Crystals of four elements screened for minimum direct gap

The question is which of 12 crystals of four elements has a minimum direct gap of 1.13 eV, within 0.09 eV. I calculated the minimum direct gap for one candidate at a time, with PBE+D3(BJ) in VASP. I looked up the volume per atom for each candidate in earlier calculations. The table below lists them.

```
candidate             volume per atom (Å³)
AlGa3B2N6 (P-6m2)                    13.56
Ca2SnPbF8 (P4mm)                     15.43
AlAgBr2Cl2 (Cm)                      24.53
ScPTe2S2 (C2)                        26.67
NaNbSb2O6 (P4mm)                     14.41
ZnCdTeSe (P3m1)                      28.45
HfSn3SeS7 (P3m1)                     22.67
Sr3Ga2Cl2O5 (I4/mmm)                 15.37
ScNbP2I2 (Pm)                        26.77
InPTe2S2 (C2)                        29.29
AlAsSe2S2 (P-4)                      26.00
SiGeN2F2 (Cmmm)                      10.23
```

For crystals of four elements, earlier results link the two properties in opposite directions. Those with a larger volume per atom mostly have a smaller minimum direct gap. I picked candidates on that basis.

NaNbSb2O6 came first. Its minimum direct gap is 1.25 eV.

That is too high. So the next candidate has a larger volume per atom: Sr3Ga2Cl2O5, at 15.37 Å³. It gives 2.47 eV.

Sr3Ga2Cl2O5 took the result further from the target. That shows the volume per atom is only a rough guide. To bring the result down, AlAgBr2Cl2 is calculated next, with a larger volume per atom of 24.53 Å³. It gives 2.56 eV.

With AlAgBr2Cl2, the rule of thumb failed. Other factors besides volume per atom matter here. To bring the value down, the next pick had a larger volume per atom. It was InPTe2S2, whose volume per atom was 29.29 Å³, and the result was 0.37 eV.

A straight line through the last two results puts the target at a volume per atom of about 27.64 Å³. ZnCdTeSe comes nearest among those left, at 28.45 Å³. It gives 0.74 eV.

The value is too low. Next came AlAsSe2S2, with a smaller volume per atom of 26.00 Å³. That gives 1.19 eV.

This is the one. The search among the crystals stops here.